Which of 12 sheets that contain sulfur reaches an electron affinity of 5.20 eV, within 0.08 eV? We answer by computing candidates in turn with SCAN in VASP. The geometries come from an earlier relaxation with PBE. For each candidate, the band gap is known from previous calculations. These values are shown below.

| candidate | band gap (eV) |
|---|---|
| Sc4Se3S3 | 1.9 |
| Bi4Se3S3 | 1.1 |
| Mo2SeS3 | 1.7 |
| Bi2S3 | 1.3 |
| Mo2TeS3 | 1.6 |
| In2S3 | 1.4 |
| WMoS4 | 1.8 |
| Al2SeS | 2.4 |
| Pb4SO3 | 1.8 |
| ZrPtS4 | 1.1 |
| Ga2S3 | 0.8 |
| ZrHf2Se3S3 | 1.0 |

In earlier results for sheets that contain sulfur, a larger band gap usually accompanies a smaller electron affinity. Candidates are chosen with this in mind.

We start with Mo2TeS3, which gives 4.00 eV.

The value lies below the target, so we move to a smaller band gap. Bi4Se3S3 has 1.1 eV and gives 5.28 eV.

It matches 5.20 eV within the tolerance. The search ends after two runs.